Which of 10 crystals that contain aluminium has a minimum direct gap of 1.486 eV, within 0.100 eV? Calculations with PBE0 in PySCF answer this, one candidate at a time. The geometries on which these values rest were obtained earlier by relaxation with PBEsol. What is known in advance is the mean atomic mass of each candidate, set out below.

```
candidate    structure  mean atomic mass (u)
ScAlBN3           P3m1                  20.8
TaAlC2          P6_3mc                  58.0
Al3InSb2As2       Amm2                  73.6
Al2SbAs           P3m1                  62.7
Al2GaAsP2         P3m1                  43.4
Al3GaSb2As2       Amm2                  68.0
ScAl3N4          P-43m                  22.7
AlInSbAs           R3m                  84.6
YAlN2             P3m1                  36.0
AlIn2P3           P3m1                  58.3
```

Earlier results for crystals that contain aluminium show that those with a higher mean atomic mass mostly have a smaller minimum direct gap. This guides the choice among the candidates.

We begin with ScAl3N4, for which the calculation gives 5.629 eV. Being too high, this points towards a higher mean atomic mass. The candidate AlInSbAs, with a mean atomic mass of 84.6 u, gives 1.298 eV. To raise the result, a crystal with a lower mean atomic mass is chosen, namely Al3InSb2As2 at 73.6 u, and it yields 1.667 eV. The search ends after three runs without a crystal that meets the requirement. Both the values obtained and the guiding rule indicate that a mean atomic mass between 73.6 u and 84.6 u would be needed, yet no untried candidate has a mean atomic mass in that range. Of the crystals examined, Al3InSb2As2 came nearest, with 1.667 eV.